Which of these 9 crystals of space group P4/nmm that contain nitrogen has an elastic constant C33 of 394.7 GPa, to within 10.0 GPa? We work through them one at a time with r2SCAN in the unnamed plane-wave code. The following table collects the mean nearest-neighbour distance of the candidates from earlier calculations.

```
candidate  mean nearest-neighbour distance (Å)
LaMgBN                                  1.9713
TaSeN                                   2.3681
TaSN                                    2.2793
TaNbN                                   2.2355
ThNCl                                   2.6356
TaVN                                    2.1311
ZrVN                                    2.1133
ThBrN                                   2.6765
HfNbN                                   2.1964
```

A useful guide for crystals of space group P4/nmm that contain nitrogen: in earlier results, a larger mean nearest-neighbour distance mostly came with a lower elastic constant C33. We choose candidates with this in mind.

Our first calculation is for ThNCl: 101.6 GPa. Below target, so we go to HfNbN, whose mean nearest-neighbour distance is smaller at 2.1964 Å. Result: 407.7 GPa. A linear estimate from the last two results points to a mean nearest-neighbour distance of about 2.2151 Å. The closest remaining candidate is TaNbN, at 2.2355 Å. It gives 401.4 GPa. That is within the tolerance, so this is the crystal we were looking for.